**Looking for the right effective electron mass among crystals that contain gallium**

Which of 11 crystals that contain gallium has an effective electron mass of 0.240 mₑ, within 0.010 mₑ? To find out, we calculate the effective electron mass with PBE in VASP, one candidate at a time. From previous calculations, the candidates have these values of band gap:

| candidate | structure | band gap (eV) |
|---|---|---|
| Al3GaO6 | R-3 | 4.55 |
| LiGaTe2 | I-42d | 1.59 |
| Li2GaInO4 | C222_1 | 2.30 |
| AlGa2SbAs2 | Cm | 0.31 |
| Ga3In5O12 | P1 | 1.09 |
| Y4GaN5 | R3m | 0.89 |
| Zn2AlGa2InO8 | Cm | 1.47 |
| Al5GaAs6 | Pmm2 | 1.41 |
| AlGa5As5P | Pm | 0.55 |
| ScAl2Ga2N5 | C2/m | 2.09 |
| Al2Ga3In3N8 | P3m1 | 0.45 |

Among crystals that contain gallium, a larger band gap has mostly gone together with a larger effective electron mass in earlier results. That helps decide which candidate to try. Our first calculation, for Ga3In5O12, gives 0.144 mₑ. That falls short of the target, which points to a larger band gap. The choice is LiGaTe2, with a band gap of 1.59 eV, and it comes out at 0.235 mₑ. So this is the crystal we set out to find, and it took two runs to get there.